Among 10 crystals that contain bismuth, I searched for one with a minimum direct gap of 0.601 eV, to within 0.040 eV, calculating candidates one by one with rev-vdW-DF2 in VASP. Below is the mean nearest-neighbour distance of each candidate, taken from earlier calculations.

| candidate | structure | mean nearest-neighbour distance (Å) |
|---|---|---|
| AuBiF4 | Cmmm | 2.30 |
| Sr2TaBiO6 | Pmm2 | 2.10 |
| CuBiTeCl2 | Cmcm | 2.74 |
| SnBiSbTe4 | P2_1/m | 3.07 |
| ScBiSb2Te6 | R3m | 3.02 |
| GeBiSbTe4 | P2_1/m | 3.00 |
| GeBi3SbS7 | P3m1 | 2.75 |
| Ge2BiSb3S8 | R3m | 2.68 |
| Ga2BiBr | R3m | 2.67 |
| SnBi4Te7 | P-3m1 | 3.12 |

Among crystals that contain bismuth, a larger mean nearest-neighbour distance has mostly gone with a smaller minimum direct gap in earlier results, so I let that guide which candidate to try.

I start with CuBiTeCl2, which gives 1.250 eV.

To bring the value down I go to a larger mean nearest-neighbour distance: SnBiSbTe4 at 3.07 Å gives 0.215 eV.

Going by a straight line through the last two results, the target lies near a mean nearest-neighbour distance of 2.95 Å. The closest remaining candidate is GeBiSbTe4, at 3.00 Å, which gives 0.361 eV.

The value falls short, so the next candidate is GeBi3SbS7, with the smaller mean nearest-neighbour distance of 2.75 Å. I get 0.523 eV.

The search did not reach 0.601 eV. Based on what I have computed and on the rule behind the search, the mean nearest-neighbour distance should be somewhere between 2.74 Å and 2.75 Å. None of the untested candidates lies in that range. My closest result is 0.523 eV, which I obtained for GeBi3SbS7.